This section asks what shear strain between [0001] and [11-20] brings the mean nearest-neighbour distance of MoB2 (P6/mmm) to 1.9580 Å. A tolerance of 0.0004 Å applies, and the calculations use PBEsol in VASP 6.6.1. No settings other than 0, +0.75, +1.5 and +2.25 % can be run.

The initial run is made at 0 % and gives 1.9606 Å.

The first run used an extreme setting, and its value was too high. Only settings on one side therefore remain. The next run uses +1.5 %. It gives 1.9553 Å.

A linear estimate from the last two results points to about +0.74 %. The closest setting that can be used is +0.75 %. It yields 1.9579 Å.

The target of 1.9580 Å is thus met within the tolerance. The search ends after three runs.